At which thickness of a film with (111) faces does the surface energy of TiGa3 (Cu3Au type) reach 0.86 J/m², to within 0.02 J/m²? Calculations with PET-OMat-S in UPET are used to find out. Runs are possible at 4.5, 6.8, 9.1 and 11.4 Å and at no other settings.

We begin at 11.4 Å, which gives 0.53 J/m². With the first run already at an end of the range and its value too low, there was just one direction left to go. Moving that way to 6.8 Å gave 0.69 J/m². Moving in the same direction, since the last step did not go far enough, we try 4.5 Å and obtain 0.85 J/m². That is close enough to the target to count, and the search ends here.

Taken together, the runs form the table below, arranged in the order in which they were made.

```
thickness (Å)	surface energy (J/m²)
11.4	0.53
6.8	0.69
4.5	0.85
```